The question is which of 11 crystals of three elements has an effective electron mass of 0.259 mₑ, within 0.020 mₑ. The effective electron mass is calculated one candidate at a time with WC in SIESTA. Earlier calculations give the minimum direct gap for every candidate. The following table lists them.

```
candidate          minimum direct gap (eV)
LuGaO3 (C2/m)                         3.04
InTl2I3 (Cmmm)                        1.32
SnC2O6 (C2)                           2.82
MgGeAs2 (I-42d)                       0.52
NaLaSe2 (R-3m)                        2.58
LiBeBi (P4/nmm)                       0.40
SiGeO4 (I4_1/amd)                     1.61
KClO3 (R3m)                           4.51
K2SnCl6 (Fm-3m)                       1.92
SrHfO3 (R3m)                          3.96
Ga5As3P2 (Imm2)                       0.85
```

Earlier results for crystals of three elements show that those with a larger minimum direct gap mostly have a larger effective electron mass. This trend guides the choice of candidates.

First, SrHfO3 is calculated. The result is 0.457 mₑ. The target is lower than this result. A candidate with a smaller minimum direct gap is therefore chosen. LuGaO3, at 3.04 eV, gives 0.328 mₑ. A straight line through the last two results puts the target at a minimum direct gap of about 2.55 eV. Of the crystals left, NaLaSe2 comes nearest with 2.58 eV, and it gives 0.543 mₑ. For NaLaSe2, the result went the wrong way. The minimum direct gap alone does not determine the outcome. Next comes SiGeO4, chosen for its smaller minimum direct gap of 1.61 eV because the last result was too high, and it yields 0.270 mₑ. This is the crystal that was looked for. No further candidates need to be checked.